The aim here is to find the strain along [001] under uniaxial stress at which the band gap of KLiTe (P4/nmm) reaches 2.52 eV within 0.01 eV, using PBEsol calculations in GPAW. Runs are available at -1, 0, +1 and +2 % and at no other settings, which means the setting in question can only be one of these.

A first calculation at 0 % yields 2.49 eV. Since the value is too low and one run cannot indicate the direction, a second calculation is carried out at +2 %, with a result of 2.41 eV.

A linear estimate from the last two results places the target near −0.7 %. The closest setting available is −1 %, where the value is 2.53 eV. After three runs, the setting −1 % gives 2.53 eV and thus meets the target of 2.52 eV.